The target is a band gap of 0.29 eV for Zn6Te2SeS3 (P3m1), with a tolerance of 0.01 eV. The biaxial strain in the (0001) plane is varied, and each setting is calculated with LDA in GPAW 26.7.0. All structures come from an earlier relaxation with PBEsol. Only the values -0.8, 0, +0.8 and +1.6 % can be sampled in the calculations.

We start at 0 %. The result is 0.22 eV.

The value is too low. With one run, the direction is not yet known. A second run at +1.6 % gives 0.29 eV. This meets the target of 0.29 eV within the tolerance. The search ends.